The aim here is to find the biaxial strain in the (0001) plane at which AlGa2As3 (P3m1) has a band gap of 1.09 eV, within 0.02 eV. The band gap was calculated with r2SCAN in VASP. Runs could be performed only at 0, +0.8, +1.6 and +2.4 %.

A first run at +2.4 % gives 0.76 eV. Because the first run was made at an extreme setting and its value came out too low, the search can move in one direction only. With +1.6 %, the result is 0.92 eV.

A straight line through the last two runs reaches the target at about +0.75 %. The nearest available setting is +0.8 %, which gives 1.09 eV. This is within the tolerance of the target, and the search ends here.